## Screening crystals of space group P-43m for a target value of the mean nearest-neighbour distance

From 10 crystals of space group P-43m, a crystal is to be identified whose mean nearest-neighbour distance is 2.557 Å, within 0.010 Å. The mean nearest-neighbour distance is obtained one candidate at a time from MACE-MPA-0 calculations in MACE 0.3.16.

The candidates are listed below together with their known mean atomic mass.

```
candidate	mean atomic mass (u)
Mg4Cu4AsP3	43
Ga3InAs4	78
Na3LiCl4	27
Hf4CoIr3Sb4	153
Na3CuBr4	57
In4AsP3	78
Ga3InP4	56
Co4CuSi7	41
Ga3InSb4	101
Cs4BrN	104
```

Earlier results for crystals of space group P-43m show that those with a higher mean atomic mass mostly have a larger mean nearest-neighbour distance. This guides the choice of candidates.

Starting with Cs4BrN, the calculated mean nearest-neighbour distance is 2.835 Å.

The value is too high. Taking Na3LiCl4 next, whose mean atomic mass is 27 u and thus lower, gives 2.553 Å.

This lies within the tolerance, and the crystal is accordingly the one sought.